**A target formation energy among crystals of space group P3m1 that contain sulfur**

Target: a formation energy of -0.3152 eV/atom, within 0.0200 eV/atom, among 12 crystals of space group P3m1 that contain sulfur. Candidates were calculated one by one with WC in GPAW 26.7.0. The candidates with their known mean atomic mass:

| candidate | mean atomic mass (u) |
|---|---|
| ZnBeS2 | 34.63 |
| Zn2Hg2SeS3 | 88.39 |
| Zn6SeS5 | 52.63 |
| Cd6SeS5 | 76.14 |
| CdHg3S4 | 105.30 |
| Be3CdS4 | 33.46 |
| LiAlS2 | 24.51 |
| AlAgS2 | 49.74 |
| ZnCdSeS | 72.21 |
| CdZnS2 | 60.48 |
| Pb3TeSeS | 143.37 |
| Hg6SeS5 | 120.23 |

Earlier results for crystals of space group P3m1 that contain sulfur suggest that the formation energy is mostly higher where the mean atomic mass is higher, and the search uses this as a guide.

The first candidate is Zn6SeS5, with a formation energy of -0.7967 eV/atom. Too low. A higher mean atomic mass should help, so Hg6SeS5 (120.23 u) comes next, giving -0.2025 eV/atom. From the last two runs, a linear estimate points to a mean atomic mass of about 107.41 u. CdHg3S4, with 105.30 u, is closest among the rest and yields -0.3092 eV/atom. This crystal matches the target of -0.3152 eV/atom, and the search stops.